The target is an ionisation energy of 5.534 eV, within 0.070 eV, among 9 films with (11-20) faces. We evaluate the candidates singly with HSE06@PBE in GPAW. A relaxation with r2SCAN precedes these calculations and fixes the structures. Previous calculations supply the band gap for each candidate, listed here.

| candidate | crystal structure | film | band gap (eV) |
|---|---|---|---|
| ZnCdHgTe3(11-20) | P3m1 | 4.5 Å | 2.488 |
| InAlSb2(11-20) | R3m | 6.7 Å | 0.655 |
| ZnCdSe2(11-20) | R3m | 6.2 Å | 2.503 |
| KBiS2(11-20) | R-3m | 6.2 Å | 1.367 |
| In3AsP2(11-20) | P3m1 | 8.4 Å | 1.701 |
| Ba2PCl(11-20) | R-3m | 6.9 Å | 1.226 |
| InP(11-20) | wurtzite | 10.4 Å | 1.919 |
| Cd2PI(11-20) | P3m1 | 8.7 Å | 2.064 |
| MgZnSeS(11-20) | R3m | 4.0 Å | 4.035 |

The choice follows a trend in earlier results for films with (11-20) faces: a larger band gap usually comes with a higher ionisation energy.

For InP(11-20), the first candidate, we obtain an ionisation energy of 5.694 eV. The result exceeds the target. We therefore pick KBiS2(11-20), whose band gap is smaller at 1.367 eV, and obtain 4.624 eV. From a linear estimate, the target lies at a band gap of about 1.836 eV. Among the candidates left, In3AsP2(11-20) is closest with 1.701 eV, giving 5.496 eV. That matches the target of 5.534 eV, and the search stops after three runs.